# The pressure at which LaN (zinc blende) reaches the width of the top valence band I was after

For LaN (zinc blende), I searched for the pressure that sets its width of the top valence band to 2.16 eV, within 0.02 eV, using PBEsol in the unnamed plane-wave code. Only the following settings could be computed: -2, -1, 0, 0.3, 0.7, 1.5, 3, 5, 7.5 and 10 GPa.

The first calculation, at 3 GPa, comes out at 2.21 eV. Too high, but a single run does not show which way the value moves. A second run at 5 GPa gives 2.29 eV. By a straight line through the last two points, the target should lie around 1.75 GPa. At 1.5 GPa, the nearest setting, the result is 2.15 eV. That result lies within the tolerance, so three runs were all it took.